### Dependence of the band gap of NaYAsBr (R3m) on pressure

This section determines the pressure at which the band gap of NaYAsBr (R3m) reaches 1.62 eV, within 0.02 eV, using LDA calculations in the unnamed code. Runs can be carried out at 0, 2, 4, 6 and 8 GPa, and at no other setting.

The search begins at 0 GPa, where the result is 1.89 eV.
The value from the first run, made at the end of the available range, is too high. The search accordingly moves to the settings that remain on one side, beginning with 4 GPa, which gives 1.63 eV.
This satisfies the tolerance, which concludes the search.